Which pressure gives Si5Sn7 (P3m1) the lattice parameter a we want?

Calculations with PBE, run in SIESTA 5.4.2, are used here to find the pressure that brings the lattice parameter a of Si5Sn7 (P3m1) to 4.299 Å within 0.003 Å. The search is confined to 0, 0.5, 1 and 1.5 GPa, as these are the only settings at which runs can be made.

To begin with, a calculation at 0 GPa yields 4.339 Å.

It is well established that pressure usually shortens the lattice parameters. Given that the current value is too high, 0.5 GPa is the natural next choice, and it yields 4.321 Å.

The last two points, joined by a straight line, suggest about 1.11 GPa. Taking the nearest setting, 1 GPa, the result is 4.306 Å.

That was a move in the right direction, only too short. A run further on, at 1.5 GPa, yields 4.291 Å.

Neither 1 GPa nor 1.5 GPa lands within the tolerance, although these neighbouring settings give results on either side of 4.299 Å. The nearer one is 1 GPa, with 4.306 Å. Interpolating in a straight line, the target would be reached at about 1.23 GPa.